For NbMnC (Pnc2), the net spin moment per atom depends on the strain along [001] under uniaxial stress. The aim is to find the setting that gives 0.499 μB within a tolerance of 0.005 μB, and PBEsol calculations in GPAW are used for this. Only a limited set of settings is available for the calculations, namely 0, +1.2, +2.4 and +3.6 %.

The search is begun at 0 %, where 0.427 μB is found.
The first run is made at an extreme setting and yields a value that is too low. The remaining settings all lie on one side of it, so +1.2 % is chosen next. The result is 0.468 μB.
From a linear estimate based on the last two results, the target should be reached near +2.1 %. The run is therefore made at +2.4 %, the closest setting available, and 0.496 μB is obtained.
The result agrees with the target within the tolerance, so the search is stopped after three runs.